At which strain along [001] under uniaxial stress does the minimum direct gap of GeB12C2 (Cm) reach 3.53 eV, within 0.03 eV? This question is answered by calculations with HSE06@PBE in GPAW. The crystal structures had been relaxed with PBEsol before these calculations. Calculations can be carried out only at the following settings: -2.4, -1.2, 0, +1.2 and +2.4 %.

The first run, at 0 %, gives 3.31 eV. The result falls short of the target. With only one run, the direction is not yet known, so -1.2 % is tried next, giving 3.52 eV. The result falls within the tolerance, and the search stops after two runs.